## A target density among crystals that contain arsenic

Target: a density of 4.93 g/cm³, with a tolerance of 0.04 g/cm³. Candidates: 12 crystals that contain arsenic. Each is calculated in turn with LDA in SIESTA 5.4.2.

Below, each candidate appears with its mean atomic mass, which is already known.

```
candidate     structure  mean atomic mass (u)
B3SbAs2            P3m1                    51
AlIn3As4          P-43m                    84
Ga3AlAs4             Cm                    67
Al4Sb3As           P3m1                    69
In3SbAsP           P3m1                    95
MgHg2AsP           P3m1                   106
Al4In4Sb5As3       P3m1                    88
Sr4As2O          I4/mmm                    74
Ga4In4As3P5          P1                    70
Ga4AsP3            Amm2                    56
AlB2As3           P-3m1                    46
Al2Ga2InAs5          Cm                    68
```

The choice is guided by earlier results for crystals that contain arsenic, where a higher mean atomic mass mostly went along with a higher density. Candidate one: Ga4AsP3. Result: 4.54 g/cm³. The result is below the target, which points to a crystal with a higher mean atomic mass. For Ga3AlAs4, with a mean atomic mass of 67 u, the value obtained is 4.94 g/cm³. That matches the target within the tolerance. This crystal is the one we were looking for.